Using UPET with PET-OMAD-S, I searched for the pressure at which the minimum optical phonon frequency of MgSiO3 (R-3) comes to 305.4 cm⁻¹, within 1.0 cm⁻¹. The runs are limited to the following settings: 0, 3, 6, 9 and 12 GPa.

Starting point 0 GPa, result 278.1 cm⁻¹. The value from the first run is too low, and that run used the end setting of the range. So the only settings worth trying are on the opposite side. With 3 GPa the result is 285.9 cm⁻¹. Still short of the target in the right direction, so I continued to 6 GPa and got 293.0 cm⁻¹. A linear estimate gives about 11.2 GPa. The closest available setting is 12 GPa, with 305.1 cm⁻¹. This one is inside the tolerance, and the search ends with four runs.